For SiC (P3m1), which strain along [0001] under uniaxial stress gives a minimum direct gap of 3.110 eV within 0.004 eV? Calculations with LDA in CP2K 2026.2 answer this. The crystal structures were relaxed beforehand with PBEsol. Runs are possible at 0, +1.5, +3 and +4.5 % only.

Start at +3 %. Result: 3.080 eV. Too low. The direction is not yet known. A probe at +1.5 % gives 3.111 eV. This is within the tolerance. The search ends after two runs.